One candidate at a time, r2SCAN+rVV10 calculations in the unnamed plane-wave code give the bulk modulus of 13 crystals of 5 elements, until one reaches 177.3 GPa within 5.0 GPa.

The mean nearest-neighbour distance of each candidate is known from earlier calculations:

```
candidate      structure  mean nearest-neighbour distance (Å)
Al3In3Bi3AsP2         Cm                               2.5183
ZnBe3Te2SeS           Cm                               2.2747
Zn3Hg3TeSe3S2       P31m                               2.4585
Zr2TiSnN4Cl4        Fmm2                               2.1996
Mg2Zn3CdSe3S3       P31m                               2.4284
TaNbAl2Pb4O12     I4/mmm                               2.0803
ZrTiSnPbO6           R3m                               2.0289
MgZn3Cd2Se3S3       P31m                               2.4365
Ba4TaNbAl2O12     I4/mmm                               2.1280
MgZnCd2S2O2         Amm2                               2.1136
ZnBe3TeSe2S           Cm                               2.2412
Sr4TaNbAl2O12     I4/mmm                               2.0763
Al3In3Bi3As2P         Cm                               2.5345
```

In crystals of 5 elements, earlier results link a larger mean nearest-neighbour distance mostly to a lower bulk modulus. This trend guides which candidate comes next. The search begins with ZnBe3TeSe2S, at 74.8 GPa. Since the value falls short of the target, Sr4TaNbAl2O12 follows, with a smaller mean nearest-neighbour distance (2.0763 Å) and a result of 187.9 GPa. A linear estimate from the last two results gives a mean nearest-neighbour distance of about 2.0918 Å. The closest remaining candidate, TaNbAl2Pb4O12 at 2.0803 Å, yields 196.7 GPa. The result for TaNbAl2Pb4O12 runs against the rule of thumb and away from the target, showing that more than the mean nearest-neighbour distance counts. The search goes on. Since the value exceeds the target, Ba4TaNbAl2O12 follows, with a larger mean nearest-neighbour distance (2.1280 Å) and a result of 176.8 GPa. This is within tolerance of the target, 177.3 GPa, so this crystal is the one sought. The search took four runs.